Task: set the biaxial strain in the (110) plane so that the density of MoSiGe (I4mm) is 7.891 g/cm³, within 0.030 g/cm³. Method: PBEsol. Program: VASP 6.6.1. Runs are possible only at -2.4, -1.2, 0, +1.2 and +2.4 %.

Run 1 is at 0 %. It gives 7.742 g/cm³. The value is too low. We know that stretching a crystal usually lowers its density. So we move to -1.2 %. The result is 7.897 g/cm³. This is close enough. The search stops. Interpolation between the runs puts exactly 7.891 g/cm³ at about -1.15 %.